Aim: find which of 8 crystals of space group R-3 reaches a linear thermal expansion coefficient at 300 K of 8.14 ×10⁻⁶/K, give or take 0.30 ×10⁻⁶/K. Method PET-OMAD-S, program UPET, one crystal at a time.

Earlier calculations give the following Debye temperature for the candidates:

| candidate | elastic Debye temperature (K) |
|---|---|
| MgTiS3 | 405.85 |
| CaTiO3 | 588.94 |
| MgTiO3 | 722.22 |
| MgTiSe3 | 278.12 |
| MgGeS3 | 385.00 |
| ZnPdF6 | 334.89 |
| Pd3PtAs8 | 338.36 |
| PdPt2Te6 | 205.17 |

My choice follows earlier results for crystals of space group R-3, in which a higher Debye temperature mostly came with a smaller linear thermal expansion coefficient at 300 K.

1. The first crystal I calculate is PdPt2Te6, with a linear thermal expansion coefficient at 300 K of 16.85 ×10⁻⁶/K.
2. That is above the target. I move to a higher Debye temperature and take MgTiS3 (405.85 K), which gives 11.80 ×10⁻⁶/K.
3. Taking the last two results as a straight line, the target lies at a Debye temperature near 551.29 K, so I calculate CaTiO3 (588.94 K) next: 7.58 ×10⁻⁶/K.

No match found. I made three runs in total. The data so far and the search rule suggest the crystal should have a Debye temperature from 405.85 K to 588.94 K, but every candidate left untried falls outside that range. The closest was CaTiO3 (7.58 ×10⁻⁶/K).